This page records a search for the share of Ge replaced by Si that brings the mean nearest-neighbour distance of BaGe2 (I4_1/amd) to 2.7175 Å (tolerance 0.0070 Å), using PET-OMat-S in UPET. The only settings available for runs are 0, 25, 62.5, 87.5 and 100 %.

First run: 0 %, result 2.8118 Å. Since the starting setting was already an extreme one and the result was too high, I could only move in one direction. The next run, with 25 %, gives 2.7847 Å.

Drawing a straight line through the last two results puts the target near 87 %. So next is 87.5 %, giving 2.6829 Å. From a linear estimate over the last two runs, the target should be near 66 %. The nearest setting I can use is 62.5 %: 2.7204 Å. This meets the target of 2.7175 Å within the tolerance, and I stopped after four runs.

All runs mentioned so far, in the order I made them:

| share replaced (%) | mean nearest-neighbour distance (Å) |
|---|---|
| 0 | 2.8118 |
| 25 | 2.7847 |
| 87.5 | 2.6829 |
| 62.5 | 2.7204 |